The target is a lattice parameter c of 7.685 Å for ScAl2N3 (Cm), with an accepted deviation of 0.003 Å. The required share of N replaced by C is found from a series of MACE-MPA-0 calculations in MACE 0.3.16. Calculations can be performed only at 0, 5.56, 8.33 and 16.67 %.

The search is started at 16.67 %, where 7.765 Å is found. Because the first run was placed at the end of the available range and its value was too high, the search is restricted to the settings on one side. The next run uses 5.56 %, and 7.679 Å is obtained. The runs at 5.56 % and 16.67 % lie on either side of the target, so an intermediate setting of 8.33 % is used. This gives 7.687 Å. With this result inside the tolerance, the search is complete after three runs.